My question here is simple: what pressure brings the lattice parameter a of La2ScInO6 (P2_1/c) to 8.04 Å, give or take 0.01 Å? To find out, I ran r2SCAN calculations in the unnamed code. Only the following settings could be computed: 0, 3, 6 and 9 GPa.

I began with 0 GPa, which gives 8.19 Å. So far the value was too high. It is well established that pressure usually shortens the lattice parameters, so the next setting to try was 6 GPa, and it gave 8.09 Å. By a straight line through the last two points, the target should lie around 9.0 GPa. At 9 GPa, the nearest setting, the result is 8.04 Å. Since this is within the tolerance, there was no need for another run.